The aim of this search is to find which of 13 crystals of the WC type has a minimum optical phonon frequency of 84.4 cm⁻¹, within 6.0 cm⁻¹. The minimum optical phonon frequency is calculated for one candidate at a time with PBEsol in VASP. Earlier calculations provide the mean nearest-neighbour distance for every candidate, as set out in the following table.

```
candidate  mean nearest-neighbour distance (Å)
VAl                                      2.697
LiMg                                     3.093
MnFe                                     2.399
MoSb                                     2.711
MgPt                                     2.709
GaAg                                     2.767
RuW                                      2.725
CoRh                                     2.561
TaAs                                     2.606
AgMo                                     2.738
CuRh                                     2.614
NbN                                      2.215
AgRu                                     2.699
```

For crystals of the WC type, a larger mean nearest-neighbour distance has mostly been accompanied by a lower minimum optical phonon frequency in earlier results. This relation is used to direct the search.

The first candidate is AgMo, whose minimum optical phonon frequency comes out as 96.0 cm⁻¹. Because the result is too high, a candidate with a larger mean nearest-neighbour distance followed, namely GaAg with 2.767 Å. The calculated value is 83.7 cm⁻¹. This identifies the crystal sought, and no further candidates need to be examined.